# Adjustment of pressure to reach a target mean nearest-neighbour distance in TiSn3Se6S2 (P3m1)

The question considered here is the pressure at which TiSn3Se6S2 (P3m1) attains a mean nearest-neighbour distance of 2.6280 Å, with a tolerance of 0.0010 Å. Calculations with PBE+D3(BJ), carried out in VASP, are used to answer it. Calculations are available only at 0, 1.5, 3 and 4.5 GPa.

A first calculation at 0 GPa yields 2.6391 Å. Because pressure usually brings the atoms closer together, a value that is too high points to 1.5 GPa as the next setting. This run gives 2.6283 Å. The result meets the target of 2.6280 Å within the tolerance, so the search stops after two runs.